# Finding a crystal with a given density of states near the Fermi level among crystals that contain lead

Among 10 crystals that contain lead, we looked for one with a density of states near the Fermi level of 0.41 states/eV per atom, allowing 0.01 states/eV per atom, and evaluated the candidates one by one with PBEsol in FLEUR MaX-R8.1. The geometries used here come from earlier relaxations with LDA. The candidates and their known mean atomic mass are as follows.

| candidate | structure | mean atomic mass (u) |
|---|---|---|
| Cu3Ag3Pb2 | Pmm2 | 116.08 |
| CuPbO2 | P4/mmm | 75.69 |
| La2ZnAg4Pb | R-3m | 122.73 |
| GeSnPb2C2 | P3m1 | 104.96 |
| Tl3Pb | P6_3/mmc | 205.08 |
| TlPb | R-3m | 205.79 |
| AgPtPb | Imma | 170.05 |
| GePbBi2 | R3m | 174.45 |
| SiPbAs2 | P3m1 | 96.28 |
| Mg2PbPBr3 | P4/mmm | 75.21 |

Earlier results for crystals that contain lead show that those with a higher mean atomic mass mostly have a higher density of states near the Fermi level, which guides the choice among these candidates.

Starting with SiPbAs2, we obtain 0.35 states/eV per atom. Since the result is too low, we chose Cu3Ag3Pb2, whose mean atomic mass is higher at 116.08 u, and obtained 0.28 states/eV per atom. Against the rule of thumb, Cu3Ag3Pb2 took the value further from the target, which shows that the mean atomic mass alone does not decide the outcome. The search went on. Since the result is too low, we chose AgPtPb, whose mean atomic mass is higher at 170.05 u, and obtained 0.64 states/eV per atom. A straight line through the last two results puts the target at a mean atomic mass of about 135.57 u. Of the remaining candidates, La2ZnAg4Pb (122.73 u) comes nearest, and it gives 0.41 states/eV per atom. That is close enough to the target, 0.41 states/eV per atom, and the search ends with this crystal after four runs.